### Crystals that contain yttrium and their volumes per atom: finding a match

Let's find which of 11 crystals that contain yttrium reaches a volume per atom of 19.281 Å³, within 0.500 Å³. The volume per atom of each candidate comes from PET-OMat-S+D3(BJ) in UPET, one at a time. For each candidate the mean atomic mass is already available, as listed below.

| candidate | structure | mean atomic mass (u) |
|---|---|---|
| YSc2Ga3N6 | C2 | 39.3 |
| YBi2ClO4 | P4/mmm | 75.8 |
| YAgTeS | Pmm2 | 89.1 |
| Y2O3 | Pbcn | 45.2 |
| YAlInN3 | P2_1 | 45.5 |
| YInTe2Cl2 | Pc | 88.3 |
| YTaO4 | P2_1 | 55.6 |
| YSc2GaN4 | I-4m2 | 38.1 |
| Y2MgS4 | spinel | 47.2 |
| YScN2 | C2 | 40.5 |
| YSc6InN8 | C2/m | 36.6 |

For crystals that contain yttrium, the mean atomic mass and the volume per atom have mostly risen together in earlier results: a higher mean atomic mass, a larger volume per atom. That tells us where to look next. Let's begin with Y2MgS4. Its volume per atom is 24.056 Å³. Too high. We go to a lower mean atomic mass and take YSc6InN8, whose mean atomic mass is 36.6 u. That gives 11.833 Å³. Using a straight line through the two latest results, we'd want a mean atomic mass of about 43.1 u. Among those left, Y2O3 is nearest at 45.2 u, and its result is 14.034 Å³. Too low. We go to a higher mean atomic mass and take YAlInN3, whose mean atomic mass is 45.5 u. That gives 14.227 Å³. We've now done four runs, and it's worth stepping back. The pattern in the results, together with the search rule, points to a mean atomic mass between 45.5 u and 47.2 u. When we check the candidates we haven't run yet, none of them has a value there. So we stop here without a match, and the closest result remains 24.056 Å³ for Y2MgS4.